The band gap of Si2CO6 (C222) as a function of pressure

The task is to find the pressure at which Si2CO6 (C222) has a band gap of 5.98 eV, to within 0.01 eV. Calculations with PBEsol, run in VASP 6.6.1, are used for this. For this question, the available settings are 0, 2.5, 5 and 7.5 GPa only.

At 0 GPa, the starting point, the result is 5.87 eV. Since the first run sat at the end of the available range and fell short of the target, the remaining candidates all lie on one side. 2.5 GPa is taken next and yields 5.93 eV. The last two results, joined by a straight line, meet the target at about 4.6 GPa. At 5 GPa, the available setting closest to this, the result is 5.98 eV. This meets the target of 5.98 eV within the tolerance. The search is complete.